Our task is to locate the biaxial strain in the (100) plane that brings the volume per atom of PdPtSiGe (Pm) to 15.19 Å³, within 0.03 Å³, by means of PET-MAD-S 1.6 calculations in UPET. The search is restricted to the settings at which runs can be performed, namely -4.5, -3, -1.5 and 0 %.

We begin at 0 %, which yields 15.62 Å³.

Because stretching a crystal usually gives it more volume, a result that is too high tells us on which side of the current setting to look. The next run uses −3 % and yields 15.21 Å³.

This value is close enough to 15.19 Å³, and the search is complete after two runs.